# Which strain along [110] under uniaxial stress brings the Fermi velocity of Fe2PCl (P4mm) to a set value?

We look for the strain along [110] under uniaxial stress that brings the Fermi velocity of Fe2PCl (P4mm) to 2.437 ×10⁵ m/s, with a tolerance of 0.006 ×10⁵ m/s. Each run uses LDA in GPAW with local orbitals. The crystal structures were relaxed with rev-vdW-DF2 before these calculations. For this task, you pick your runs from -2, -1, 0, +1 and +2 % and from nothing else.

The first run, at -2 %, gives 2.485 ×10⁵ m/s. The first value is too high, and the setting behind it already lies at the edge of the range. The remaining candidates all lie on one side, and 0 % comes next. It yields 2.439 ×10⁵ m/s. This lies within the tolerance, so the search stops.